**Screening crystals of three elements by elastic constant C12**

This search goes through 16 crystals of three elements one at a time, calculating the elastic constant C12 with PBE+D4 in CP2K, until one reaches 59.3 GPa within 4.0 GPa.

From earlier calculations, the candidates have the following mean nearest-neighbour distances:

| candidate | structure | mean nearest-neighbour distance (Å) |
|---|---|---|
| Al3SbAs2 | I-4m2 | 2.5049 |
| GaBP2 | R3m | 2.0642 |
| Al2GaAs3 | P3m1 | 2.4553 |
| Al3BN4 | P-43m | 1.7382 |
| In3SbP2 | P3m1 | 2.6018 |
| KBiO2 | R-3m | 2.5350 |
| Al3BAs4 | P-43m | 2.2641 |
| GaInSe2 | P-6m2 | 2.5641 |
| ZnSiN2 | R3m | 1.7799 |
| La2Se2S | P-6m2 | 2.9007 |
| K3SbS4 | I-43m | 2.6763 |
| BaLiCl3 | cubic perovskite | 2.6275 |
| Al3AsP2 | I-4m2 | 2.3833 |
| Al4BiSb3 | P-4m2 | 2.6847 |
| InSbSe3 | R3m | 2.7774 |
| Al2SbAs | P-4m2 | 2.5331 |

Earlier results for crystals of three elements suggest that the elastic constant C12 is mostly lower where the mean nearest-neighbour distance is larger, and the search uses this as a guide.

First up is K3SbS4: its elastic constant C12 comes out at 6.0 GPa. Below the target, hence a smaller mean nearest-neighbour distance: Al3BAs4, with 2.2641 Å, gives 57.2 GPa. This crystal matches the target of 59.3 GPa, and the search stops.